We want to find the biaxial strain in the (111) plane at which K2Sn2O3 (I2_13) has a minimum direct gap of 1.12 eV, give or take 0.01 eV. To do so, we run calculations with WC in SIESTA. Only the following settings can be computed: -0.8, 0, +0.8 and +1.6 %.

A first calculation at 0 % yields 1.09 eV. This falls short of the target. One result alone cannot tell us the direction to go, so we try -0.8 % next and get 1.04 eV. Following a straight line through the latest two runs leads to roughly +0.48 %. At +0.8 %, the closest setting, the value is 1.12 eV. The target of 1.12 eV has now been reached closely enough, and the search finishes after three runs.

Taken together, the runs described above look like this, listed in the order they were performed.

```
strain (%)	minimum direct gap (eV)
0	1.09
-0.8	1.04
0.8	1.12
```